I ask which of 8 crystals that contain titanium has a density of states near the Fermi level of 0.8 states/eV per atom, within 0.1 states/eV per atom, and calculate the density of states near the Fermi level one candidate at a time with PBE in SIESTA. For each candidate, earlier calculations provide the volume per atom, which I list below.

| candidate | structure | volume per atom (Å³) |
|---|---|---|
| Ti2SiGe3 | C2 | 15.8 |
| Ti3NiSi4 | Pm | 14.3 |
| Ti2PdPtGe4 | Pm | 17.2 |
| TiSi | R-3m | 15.2 |
| MgTi | WC type | 19.3 |
| TiTaNbC3 | Imm2 | 11.0 |
| Ca2TiMoO6 | I4/m | 11.8 |
| Ti7Nb2 | P-6m2 | 17.5 |

In earlier results for crystals that contain titanium, candidates with a larger volume per atom mostly showed a higher density of states near the Fermi level. I choose the next candidate accordingly.

Ca2TiMoO6 is calculated first and gives 0.4 states/eV per atom. Too low. A crystal with a larger volume per atom comes next, namely TiSi at 15.2 Å³, which gives 0.8 states/eV per atom. This crystal is the one sought, as its value is close enough to 0.8 states/eV per atom to meet the tolerance.